The pressure that gives GeC (wurtzite) a chosen lattice parameter a

The task is to find a pressure for GeC (wurtzite). At that pressure, the lattice parameter a should be 3.232 Å, within 0.001 Å. Calculations with WC in SIESTA answer this. The settings at which a calculation may be performed are restricted to 0, 1.5, 3 and 4.5 GPa.

A first calculation at 0 GPa gives 3.242 Å. So far the result was too high. It is known that pressure usually shortens the lattice parameters. That pointed to 3 GPa as the next setting. The run gave 3.223 Å. A straight line through the last two runs reaches the target at about 1.6 GPa. The nearest available setting is 1.5 GPa. It gives 3.232 Å. The value is close enough to the target. No further runs are needed.